## Finding the strain along [010] under uniaxial stress that gives Y2SiGeO7 (Cm) a chosen volume per atom

We want the strain along [010] under uniaxial stress at which Y2SiGeO7 (Cm) has a volume per atom of 13.502 Å³, give or take 0.010 Å³, and find it with r2SCAN in VASP 6.6.1. We can run calculations at -3, -2, -1 and 0 % and at no other settings.

The first run, at -2 %, gives 13.475 Å³. So far the result is too low, and we know that stretching a crystal usually gives it more volume. That points to 0 % as the next setting. It gives 13.579 Å³. The runs at -2 % and 0 % lie on either side of the target, so the next one is at -1 %, between them, giving 13.528 Å³. Between the neighbouring settings -2 % and -1 % the result crosses 13.502 Å³, but neither run is within the tolerance, so no available setting will do. The closest result is 13.528 Å³, from -1 %. A linear estimate places the target at about -1.5 %.

Here is the full list of runs from this section, in the order they were run.

\begin{tabular}{lr}
\hline
strain (\%) & volume per atom (Å³) \\
\hline
-2 & 13.475 \\
0 & 13.579 \\
-1 & 13.528 \\
\hline
\end{tabular}